Using GPAW 26.7.0 with PBEsol, several runs were made to find the biaxial strain in the (110) plane at which AlNi (CsCl type) has a mean nearest-neighbour distance of 2.4085 Å, allowing a difference of 0.0040 Å. Calculations can only be carried out at the following settings: -3, -2, -1 and 0 %.

At 0 %, the first calculation gives 2.4820 Å. Because stretching a crystal usually moves its atoms apart, and the value at this point is too high, it makes sense to move to -1 %. This run gave 2.4574 Å. The last two results suggest, using a straight line, that the target lies at about -3.0 %. The run at -3 %, the nearest available setting, gives 2.4077 Å. Since this lies within the tolerance, no further runs are needed.